Which of these 13 crystals that contain lead has a maximum zone-centre phonon frequency without LO shift of 775.15 cm⁻¹, within 20.00 cm⁻¹? We'll check them one by one, using MACE-MPA-0 in MACE 0.3.16.

Earlier calculations gave the volume per atom for every candidate. The table lists them.

```
candidate      structure  volume per atom (Å³)
SrZrSnPbO6           I-4                 14.17
Ir3Pb         Cu3Au type                 16.57
Ge6SnPb               Pm                 26.89
ScNbPb2O6           Amm2                 14.54
HgSnPb2Te4          P2/m                 33.03
Au4PbBi            F-43m                 22.45
ZrNbPb2O6           I4mm                 14.78
NbRuPb2O6         P4/mmm                 13.53
TiAl2PbO6            R32                 10.58
Cu2GePbSe2S2          C2                 22.75
MgSnPb2Te4          P2/m                 32.64
Nb6GaPb             Pm-3                 18.45
Zn2PbSe3            Immm                 22.91
```

Earlier results for crystals that contain lead show a pattern. Those with a larger volume per atom mostly have a lower maximum zone-centre phonon frequency without LO shift. We use that to pick the next candidate.

The first run is ZrNbPb2O6, and it gives 698.96 cm⁻¹. That's below the target. We go for a smaller volume per atom: NbRuPb2O6, with 13.53 Å³. Result: 618.91 cm⁻¹. The rule of thumb didn't hold for NbRuPb2O6. Its result is further from the target. The volume per atom alone doesn't decide it. We carry on. Since the value was too low, the next candidate needed a smaller volume per atom. TiAl2PbO6, at 10.58 Å³, was run and gave 768.76 cm⁻¹. That is close enough to 775.15 cm⁻¹. We are done after three runs.